### BeS (zinc blende): choosing the biaxial strain in the (110) plane to reach a given in-plane stress

The question here is at which biaxial strain in the (110) plane the in-plane stress of BeS (zinc blende) reaches 2.790 GPa, within 0.300 GPa. I answered it with SevenNet-0+D3(BJ) calculations in SevenNet. Only a fixed set of settings could be run, namely -1.5, -0.75, +0.75 and +1.5 %.

My first calculation was made at -1.5 % and gave -2.948 GPa.

The last result was too low, and because more stretching needs more tensile stress, the following run used -0.75 %. It returned -1.472 GPa.

A linear estimate from the last two results puts the target near +1.42 %. I used the closest available setting, +1.5 %, which gave 2.908 GPa.

The result meets the target of 2.790 GPa within the tolerance, which ended the search after three runs.